Among 10 crystals that contain gallium, the one with a maximum zone-centre phonon frequency without LO shift of 364.3 cm⁻¹ is to be found, to within 10.0 cm⁻¹. The candidates are calculated one at a time in VASP with PBEsol. Before the search is started, the known values of volume per atom for the candidates are listed, taken from earlier calculations.

| candidate | volume per atom (Å³) |
|---|---|
| Ga5SbAs2P2 (I-4m2) | 22.669 |
| LaGa6 (Pm-3m) | 28.058 |
| GaIn3N4 (Pm) | 14.392 |
| AlGa2InSb4 (Pmm2) | 30.185 |
| GaB2As2P (P3m1) | 15.575 |
| Sc3GaN4 (P-43m) | 13.518 |
| Ga3AlAs4 (R3m) | 22.747 |
| GaInB2N4 (I-4) | 8.919 |
| Ga2CdS4 (I-4) | 22.140 |
| Ga2CS (P6_3/mmc) | 12.979 |

Among crystals that contain gallium, a larger volume per atom has mostly been found together with a lower maximum zone-centre phonon frequency without LO shift in earlier results. The search is guided by this rule.

A value of 623.0 cm⁻¹ is obtained for Sc3GaN4, the first candidate.

This result is too high, so a crystal with a larger volume per atom is chosen next: Ga3AlAs4, whose volume per atom is 22.747 Å³. It gives 366.7 cm⁻¹.

This crystal is therefore the one that was looked for, and the search is complete.